### Search for a target minimum direct gap among crystals that contain yttrium

Calculations with PBE in VASP are used to find which of 9 crystals that contain yttrium has a minimum direct gap of 0.94 eV to within 0.20 eV, treating one candidate at a time.

Values of the formation energy from earlier calculations are available for all candidates and are collected below.

\begin{tabular}{lrr}
\hline
candidate & structure & formation energy (eV/atom) \\
\hline
YScGaN3 & Pmmm & -1.0870 \\
YTaPb2O6 & Pmm2 & -2.3352 \\
Y2Sc2Al3N7 & R-3m & -1.3837 \\
Lu2YAl3O9 & Cmmm & -3.1611 \\
YAlSi2O7 & C2/m & -3.0482 \\
Y2GaInN4 & Cm & -0.7228 \\
Y2In3BN6 & Cm & -0.3913 \\
YHO2 & Pnma & -2.6618 \\
YAl3N4 & Cmmm & -1.1144 \\
\hline
\end{tabular}

Earlier results show a trend for crystals that contain yttrium: those with a higher formation energy mostly have a smaller minimum direct gap. Candidates are chosen with this in mind.

Beginning with Lu2YAl3O9, the calculation yields a minimum direct gap of 3.60 eV. Because the result lies above the target, the choice falls on a crystal with a higher formation energy, namely Y2Sc2Al3N7 (-1.3837 eV/atom). The calculated value is 1.31 eV. The straight line defined by the two most recent results reaches the target at a formation energy near -1.0965 eV/atom. Accordingly, YScGaN3 is calculated next, its formation energy of -1.0870 eV/atom being the closest among those left. The result is 0.89 eV. The crystal thus meets the target of 0.94 eV, and the search concludes.